Task: find the strain along [100] under uniaxial stress that brings the density of Si3Ge2SnN8 (C2/m) to 5.55 g/cm³ (tolerance 0.01 g/cm³). Method: LDA, program: SIESTA 5.4.2. The calculations are restricted to the settings 0, +1.2, +2.4 and +3.6 %.

A first calculation at +2.4 % returns 5.59 g/cm³.

The value so far is too high. Since stretching a crystal usually lowers its density, the next run uses +3.6 %. It gives 5.55 g/cm³. The result lies within the tolerance, and the search stops here, after two runs.